Here we search 8 crystals that contain sulfur for a longitudinal speed of sound of 4.15 km/s, to within 0.07 km/s. Each candidate is calculated in turn with PET-OMat-S, using UPET 0.3.1.

The table below gives the known mean atomic mass of each candidate.

| candidate | mean atomic mass (u) |
|---|---|
| CdPb4Te4S (R3m) | 148.37 |
| Hf3As2S3 (P-62m) | 97.69 |
| AlHgSbS (R3m) | 95.35 |
| Li2In2SeS3 (C2) | 52.33 |
| Ag3BiS3 (R3c) | 89.82 |
| ScS (rock salt) | 38.51 |
| Ti4TeSe2S5 (Cm) | 53.11 |
| Hg4TeSeS2 (P1) | 134.13 |

Previous results for crystals that contain sulfur point to a simple pattern. Where the mean atomic mass is higher, the longitudinal speed of sound is mostly lower, and the search follows that. The first candidate is AlHgSbS, with a longitudinal speed of sound of 3.61 km/s. That is too low, so a crystal with a lower mean atomic mass is next: Ag3BiS3, whose mean atomic mass is 89.82 u. It gives 2.26 km/s. The value for Ag3BiS3 drifted away from the target despite its mean atomic mass. So mean atomic mass is not all that matters, and the search carries on. Since the value falls short, we turn to ScS, with a lower mean atomic mass of 38.51 u. The result is 6.47 km/s. Too high, so the next pick has a higher mean atomic mass. That is Ti4TeSe2S5, at 53.11 u, and it comes out at 4.14 km/s. This crystal fits the target, and the search ends here.